The formation energy of 15 crystals of space group Fm-3m is calculated one by one with SevenNet-0 in SevenNet until one comes within 0.10 eV/atom of −1.92 eV/atom.

The following table lists the mean nearest-neighbour distance of each candidate, taken from earlier calculations.

| candidate | mean nearest-neighbour distance (Å) |
|---|---|
| Cs2AgAsCl6 | 2.8000 |
| Rb2TeBrF6 | 2.4261 |
| TiSnPb2O6 | 2.1632 |
| Na3ScI6 | 3.1540 |
| Cs2AgSbCl6 | 2.9158 |
| Mg2ZrHfO6 | 2.2119 |
| Sr2SnPbO6 | 2.2494 |
| YCd3 | 3.1181 |
| Mg2TaAlO6 | 2.0366 |
| HfNbCl6 | 2.4454 |
| BaSrTi2O6 | 2.1608 |
| Zn6SnPbO2 | 2.3662 |
| Ba2TaSnO6 | 2.2379 |
| Cs2AgBiCl6 | 2.9604 |
| Zr3V | 2.9943 |

For crystals of space group Fm-3m, earlier results indicate that the mean nearest-neighbour distance and the formation energy tend to rise together: a larger mean nearest-neighbour distance mostly means a higher formation energy. The choice of candidates follows this. The first result is that of YCd3: −0.30 eV/atom. This is above the target, and HfNbCl6 is chosen next for its smaller mean nearest-neighbour distance of 2.4454 Å. It yields −1.27 eV/atom. With the value too high, a candidate with a smaller mean nearest-neighbour distance follows. BaSrTi2O6, whose mean nearest-neighbour distance is 2.1608 Å, gives −3.15 eV/atom. A straight line through the last two results puts the target at a mean nearest-neighbour distance of about 2.3470 Å. Of the candidates left, Zn6SnPbO2 comes nearest (2.3662 Å), and it gives −0.10 eV/atom. According to a straight line through the last two results, a mean nearest-neighbour distance of about 2.2436 Å should meet the target. The closest of the remaining crystals is Ba2TaSnO6, with 2.2379 Å, which gives −2.60 eV/atom. The last two results, joined by a straight line, point to a mean nearest-neighbour distance of about 2.2728 Å. Running Sr2SnPbO6 (2.2494 Å), the nearest remaining, gives −1.92 eV/atom. This is the crystal sought, since its result meets the target of −1.92 eV/atom.